# Searching among crystals of three elements for a set value of formation energy

We look for a crystal among 10 crystals of three elements whose formation energy is −0.387 eV/atom, to within 0.050 eV/atom. Each candidate is calculated in turn, using WC in SIESTA. The mean nearest-neighbour distance of each candidate is known from earlier calculations. The values are listed below.

| candidate | structure | mean nearest-neighbour distance (Å) |
|---|---|---|
| TiWGe2 | Pmm2 | 2.6612 |
| Pd5RuGe3 | Amm2 | 2.5047 |
| GeC2O6 | C222 | 1.4360 |
| Li2CrSe2 | P-4m2 | 2.5485 |
| VPb3N3 | Cmcm | 2.1298 |
| Ga3In2As5 | Imm2 | 2.5048 |
| Zn3CdO4 | P-43m | 2.0060 |
| LiIn2Pd | Heusler | 2.8435 |
| LuTaO4 | Cmmm | 2.0133 |
| Pt4Pb7Sb | R3 | 2.7479 |

The choice of candidates follows a trend seen in earlier results for crystals of three elements. In these, a larger mean nearest-neighbour distance usually comes with a higher formation energy. The search begins with Zn3CdO4, which gives a formation energy of −1.403 eV/atom. The value is below the target. The next candidate needs a larger mean nearest-neighbour distance. Pd5RuGe3 has 2.5047 Å and gives −0.410 eV/atom. The tolerance is met by this crystal. The search took two runs in total.